## Finding the pressure that gives LiNbO2 (P6_3/mmc) a target density

The density of LiNbO2 (P6_3/mmc) should come to 5.908 g/cm³, within 0.008 g/cm³. I search over the pressure, with r2SCAN in the unnamed code. My choice is limited to 0, 1.5, 3 and 4.5 GPa.

Starting point 0 GPa. Result: 5.748 g/cm³. I need to correct a value that is too low. Given that pressure raises the density, the setting to try is 3 GPa. It yields 5.854 g/cm³. A linear estimate gives about 4.5 GPa. I take 4.5 GPa, the nearest setting, and get 5.904 g/cm³. That meets the target of 5.908 g/cm³, and I end the search.